This brief records a search for the pressure that brings the lattice parameter a of KLaZrNbO6 (F-43m) to 7.99 Å, to within 0.01 Å, using PBEsol as implemented in Quantum ESPRESSO. Results can be obtained at 0, 2.5, 5 and 10 GPa. Intermediate or additional settings are not available.

Starting at 0 GPa, the value obtained is 8.12 Å.

At this stage the result is too high. It is known that pressure usually shortens the lattice parameters. The search therefore moves to 5 GPa, where the value is 8.05 Å.

From the last two runs, a linear estimate puts the target at approximately 9.3 GPa. The nearest setting that can be used is 10 GPa, which gives 7.99 Å.

With this result inside the tolerance, the search stops.